At which biaxial strain in its plane does the electron affinity of Ge2SeS (single layer) come to 3.75 eV, within 0.03 eV? Calculations with LDA in VASP answer this. Only the settings 0, +1, +2 and +4 % can be used for the calculations.

The first run, at 0 %, gives 3.55 eV. The starting setting sat at the edge of what is available, and the value it produced is too low. That leaves only settings on one side. Running +2 % next gives 3.69 eV. The last step went the right way but not far enough, so the next run is at +4 %, further on. It gives 3.84 eV. Since +2 % and +4 % are adjacent settings and their results enclose 3.75 eV without meeting the tolerance, no setting satisfies the search. The nearest result, 3.69 eV, belongs to +2 %. Linear interpolation between the two results suggests about +2.8 % for 3.75 eV.